To find which of 17 crystals of space group C2/c has a minimum direct gap within 0.3 eV of 2.9 eV, I calculated the candidates in turn with GLLB-SC, using GPAW 26.7.0. The crystal structures I started from were relaxed with PBE. These are the candidates, each with its known mean atomic mass:

| candidate | mean atomic mass (u) |
|---|---|
| Si2Ge | 42.9 |
| Pb3TeSe2 | 151.2 |
| BaS2 | 67.2 |
| Ca3Al2N4 | 25.6 |
| Zn3P2O8 | 29.7 |
| NaGaSi2O6 | 24.5 |
| Mg3Al2N4 | 20.3 |
| Li2ZrO3 | 25.5 |
| MgSiO3 | 20.1 |
| CaAlF5 | 23.2 |
| Ca3Sc2N4 | 29.6 |
| Ca3In2N4 | 45.1 |
| Cu2PbO2 | 73.3 |
| Li6Hf2O7 | 34.0 |
| MgH2SeO5 | 20.6 |
| Li2CO3 | 12.3 |
| LiTaO3 | 47.2 |

For crystals of space group C2/c, previous results suggest that a higher mean atomic mass tends to mean a smaller minimum direct gap, and I picked candidates accordingly.

The first crystal I calculated was MgH2SeO5, which gave 6.4 eV. Too high. Next I took BaS2, whose mean atomic mass is higher (67.2 u), and got 3.0 eV. So this is the crystal I was looking for, and I stopped after two runs.